For CdH6C2 (P2_1/c), the pressure is sought at which the maximum zone-centre phonon frequency without LO shift amounts to 3085.9 cm⁻¹, with a tolerance of 4.0 cm⁻¹. Calculations with rVV10 in the unnamed plane-wave code serve to find it. The settings open to calculation are restricted to 0, 2, 4 and 6 GPa.

At 6 GPa, the first run yields 3135.3 cm⁻¹. A value that is too high was obtained in the first run, which used the end point of the range of settings. The remaining settings all lie on one side of it, and 2 GPa is taken next. It gives 3087.0 cm⁻¹. The deviation from the target of 3085.9 cm⁻¹ is within the tolerance, so the search stops here, after two runs in all.